For Ge2BiSbSe5 (R3m), which biaxial strain in the (0001) plane gives a strain normal to the plane of 0.5 % within 0.1 %? Calculations with rev-vdW-DF2 in Quantum ESPRESSO 7.5 decide. Restriction: the setting is limited to -1, -0.5, +0.5 and +1 %.

At -1 %, the first run gives 1.0 %. The value is too high. Given that a crystal that is stretched in a plane usually gets thinner across it, the appropriate next setting is +0.5 %. The run with +0.5 % gives -0.4 %. A straight line through the last two runs reaches the target at about -0.46 %. The nearest available setting is -0.5 %, which gives 0.5 %. This is within the tolerance, and the search ends.